Let's find which of 10 crystals that contain bismuth reaches a formation energy of -2.138 eV/atom, within 0.080 eV/atom. The formation energy of each candidate comes from PBE+D3(BJ) in VASP, one at a time. What we already know for every candidate is the mean atomic mass, listed here.

```json
[
  {"candidate": "CuBiCl4 (C2/m)", "mean atomic mass (u)": 69},
  {"candidate": "AuBiSe2 (P3m1)", "mean atomic mass (u)": 141},
  {"candidate": "BiPF10 (P-1)", "mean atomic mass (u)": 36},
  {"candidate": "Zn6Bi3BrCl2 (P31m)", "mean atomic mass (u)": 98},
  {"candidate": "Ca3TaBiO7 (I4mm)", "mean atomic mass (u)": 52},
  {"candidate": "InBi2SbTeSe5 (Cm)", "mean atomic mass (u)": 118},
  {"candidate": "Bi3SbTe3Se3 (R3m)", "mean atomic mass (u)": 137},
  {"candidate": "Cu2BiSbS4 (P2_1/m)", "mean atomic mass (u)": 73},
  {"candidate": "AlCuBi2Se5 (P3m1)", "mean atomic mass (u)": 100},
  {"candidate": "Zn2BiBr (R3m)", "mean atomic mass (u)": 105}
]
```

The choice is guided by earlier results for crystals that contain bismuth, in which a higher mean atomic mass mostly came with a higher formation energy.

First we calculate Cu2BiSbS4. The result is -0.344 eV/atom.

The value is above the target, so we move to BiPF10, with its lower mean atomic mass of 36 u. It gives -2.116 eV/atom.

That is within the tolerance, so this crystal is the one we were looking for, found after two runs.